The biaxial strain in the (001) plane at which Co2Rh3Ru (C2/m) reaches a given density

For Co2Rh3Ru (C2/m), the question is which biaxial strain in the (001) plane brings the density to 11.904 g/cm³, within 0.030 g/cm³. Runs with PBEsol in VASP settle it. Only a discrete set of settings can be examined here, namely -1.2, 0, +1.2 and +2.4 %.

A first calculation at +2.4 % yields 11.267 g/cm³. The value so far is too low. Since stretching a crystal usually lowers its density, the next setting lies on the side that corrects this, and it is +1.2 %. It gives 11.470 g/cm³. By a linear estimate from the two latest runs the target lies at about -1.4 %, so the next run is made at -1.2 %, the nearest setting available. It gives 11.903 g/cm³. The result meets the target of 11.904 g/cm³ within the tolerance, which ends the search after three runs.